The density of Ta3SbO10 (Pm) is to be brought to 6.04 g/cm³, within 0.01 g/cm³. The required strain along [100] under uniaxial stress is found by runs with PET-OMAD-S, done in UPET. The runs are limited to -3, -2, -1 and 0 %.

The first run is made at 0 %. It gives 5.89 g/cm³.

The present value is too low. The side to search is set by a known relation: stretching a crystal usually lowers its density. Accordingly -2 % is used. It yields 5.99 g/cm³.

From a linear estimate, the target is expected near -3.0 %. So -3 % is used, as the closest setting. The result is 6.04 g/cm³.

The run at -3 % gives 6.04 g/cm³. The target is met. The search took three runs.